## Screening crystals of space group Cm for a target minimum direct gap

Calculations with PBEsol in VASP were made one candidate at a time to find which of 10 crystals of space group Cm had a minimum direct gap of 1.458 eV, with a tolerance of 0.100 eV.

For each candidate, the mean nearest-neighbour distance was available from previous calculations, as the table shows.

| candidate | mean nearest-neighbour distance (Å) |
|---|---|
| Si3PbC4 | 1.93 |
| Al4Ga3InN8 | 1.91 |
| Y2Sc2InN5 | 2.27 |
| Al4SbAs2P | 2.44 |
| LaY3Si6N8O6 | 1.80 |
| ScAl7N8 | 1.90 |
| HfTi2Pb3O9 | 2.02 |
| Ga2AsN | 2.09 |
| MgVSbO6 | 1.85 |
| Mg6Te5Se | 2.72 |

In choosing among the candidates, use was made of earlier results for crystals of space group Cm: those with a larger mean nearest-neighbour distance had mostly shown a smaller minimum direct gap.

1. The first crystal calculated was LaY3Si6N8O6. Its minimum direct gap came out at 3.299 eV.
2. The value lay above the target. The next candidate therefore had a larger mean nearest-neighbour distance: Y2Sc2InN5, with 2.27 Å, which gave 1.404 eV.

With this, the crystal in question had been found, and the search concluded.